**Sheets that contain bromine: looking for a suitable electron affinity**

The question was which of 14 sheets that contain bromine has an electron affinity of 4.252 eV, to within 0.070 eV. I calculated the electron affinity for one candidate at a time with PBE+D3(BJ) in VASP 6.6.1. Earlier calculations already give us the band gap for every candidate, listed here:

```
candidate                      form  band gap (eV)
GdYBr6                 single layer           2.35
CdBr2                      3 layers           2.95
ZnSnBr6                    2 layers           1.93
BiSbBr6                    2 layers           2.49
NaLiNb2Br12            single layer           1.48
ZrBrN        turned 180°, Br over N           1.56
LiBiBr2Cl2                 3 layers           2.66
LiCuBr2                    2 layers           2.16
InSb2Se4Br             single layer           1.19
NbInP2Br2              single layer           0.42
NbSeSBr2                   2 layers           1.35
TiPbBr6                single layer           1.50
MgZnBr4                single layer           3.50
MgCdBr2Cl2             single layer           3.63
```

Among sheets that contain bromine, a larger band gap usually goes with a smaller electron affinity, at least in earlier results. That steered which candidates I picked. The search began with GdYBr6, giving 5.112 eV. That is too high, so the next candidate had a larger band gap: MgZnBr4, at 3.50 eV. It gave 3.618 eV. Drawing a straight line through the two latest results gives about 3.01 eV for the band gap. CdBr2, at 2.95 eV, is the nearest of the remaining crystals, and its result was 4.249 eV. So this is the crystal in question, and the search ended after three runs.